## Films with (11-20) faces: picking a crystal by its electron affinity

We search 9 films with (11-20) faces for an electron affinity of 0.687 eV within 0.040 eV, computing one candidate at a time with PBEsol+D3(BJ) in GPAW. A separate PBE relaxation fixed the crystal structures before this step.

Earlier calculations give the band gap for every candidate. We collect these values in the following table.

\begin{tabular}{lrrr}
\hline
candidate & crystal structure & film & band gap (eV) \\
\hline
GaInP2(11-20) & R3m & 6.1 Å & 0.58 \\
AlInAs2(11-20) & R3m & 8.4 Å & 1.20 \\
CdHgTeS(11-20) & P3m1 & 8.9 Å & 1.07 \\
HgGeAsN(11-20) & P3m1 & 7.7 Å & 0.96 \\
In2AsP(11-20) & R3m & 4.3 Å & 1.67 \\
AlP(11-20) & wurtzite & 3.9 Å & 2.17 \\
Cs2HF(11-20) & R-3m & 8.8 Å & 2.40 \\
GaP(11-20) & wurtzite & 5.8 Å & 1.13 \\
Cd2SeS(11-20) & P3m1 & 8.6 Å & 1.61 \\
\hline
\end{tabular}

For films with (11-20) faces, previous calculations show that band gap and electron affinity mostly move in opposite directions. A larger band gap thus points to a smaller electron affinity, and we choose accordingly.

First you compute GaInP2(11-20) and get 4.786 eV.

Since the value exceeds the target, Cs2HF(11-20) comes next, with a larger band gap of 2.40 eV. It gives 0.680 eV.

The value is close enough to 0.687 eV, so this crystal is the answer.